Adjusting the pressure to reach a wanted lattice parameter b in TiPtTe4 (P2/m)

Problem: at which pressure does the lattice parameter b of TiPtTe4 (P2/m) reach 3.8754 Å, within 0.0010 Å? We answer this with calculations using LDA in SIESTA 5.4.2. The allowed settings are 0, 0.5, 1 and 1.5 GPa, and no others.

The first run is at 0 GPa. It gives 3.8963 Å. We have a value that is too high. It is known that pressure usually shortens the lattice parameters. That points the search toward 1 GPa. With 1 GPa we obtain 3.8823 Å. A linear estimate from the last two runs gives about 1.49 GPa. The nearest setting we can use is 1.5 GPa. There the value is 3.8755 Å. This is within the tolerance. The search ends here.